# Strain along [001] under uniaxial stress needed for a target volume per atom of Ti2Si3Ge (C222)

Which strain along [001] under uniaxial stress brings the volume per atom of Ti2Si3Ge (C222) to 14.427 Å³, within 0.020 Å³? Calculations with MACE-MPA-0, done in MACE 0.3.16, settle this. The available settings are -1.2, 0, +1.2 and +2.4 %. No other setting can be run.

The first run, at 0 %, gives 14.542 Å³.
The value so far is too high. Since stretching a crystal usually gives it more volume, the next setting is −1.2 %. It gives 14.420 Å³.
The result is close enough to the target. No further run is needed.
An interpolation between runs gives about −1.13 % for exactly 14.427 Å³.